### Locating the wanted volume per atom among crystals of two elements

Which of 10 crystals of two elements has a volume per atom of 22.3 Å³, within 0.8 Å³? Candidates are calculated one at a time with SCAN in GPAW. The mean atomic mass is available for all candidates beforehand:

| candidate | mean atomic mass (u) |
|---|---|
| Mg3In (Cu3Au type) | 46.93 |
| In2Te5 (I4/m) | 123.95 |
| TiH2 (fluorite) | 16.63 |
| Li3P (P6_3/mmc) | 12.95 |
| MgS (zinc blende) | 28.18 |
| YS (rock salt) | 60.48 |
| B2Te5 (I4/m) | 94.23 |
| Si3Ge (P3m1) | 39.22 |
| VCl (rock salt) | 43.20 |
| BaSe (rock salt) | 108.15 |

Among crystals of two elements, earlier results show that a higher mean atomic mass mostly goes with a larger volume per atom. This guides the choice of candidates.

Starting with In2Te5, the result is 35.2 Å³. The result lies above the target, so the search moves to a lower mean atomic mass. Mg3In, at 46.93 u, gives 22.0 Å³. With this crystal the target 22.3 Å³ is met, and the search ends after two runs.